### Crystals that contain nitrogen with a given Young's modulus

Which of 15 crystals that contain nitrogen has a Young's modulus of 289.9 GPa, within 20.0 GPa? The Young's modulus is calculated for one candidate at a time with PBE in VASP.

For each candidate, the formation energy from earlier calculations is as follows.

```
candidate   structure  formation energy (eV/atom)
Ga4P3N          P-43m                      -0.283
Y3In2N5          R-3m                      -0.926
Ti3NbN4         Pm-3m                      -1.552
V4CN3           Pm-3m                      -0.875
AlN          wurtzite                      -1.413
Ta4C3N          Pm-3m                      -0.702
Al2InN3          Immm                      -0.540
HfSiCN         P4/mmm                      -0.409
Ca2HN           P-3m1                      -0.721
Mg3Si2SnN6       P31m                      -0.676
Ti3TlN          Pm-3m                      -0.758
Al4PN3          P-43m                      -0.931
SrInN        P4_2/mmc                      -0.153
HgSiAsN          P3m1                       0.224
Ga3AsPN          P3m1                      -0.156
```

Candidates are selected according to a trend among crystals that contain nitrogen: earlier results show that a higher formation energy mostly goes with a lower Young's modulus. Calculation begins with HgSiAsN, whose Young's modulus is 89.0 GPa. To raise the result, HfSiCN, with a lower formation energy of -0.409 eV/atom, is calculated next: 280.1 GPa. This crystal meets the criterion, and the search concludes after two runs.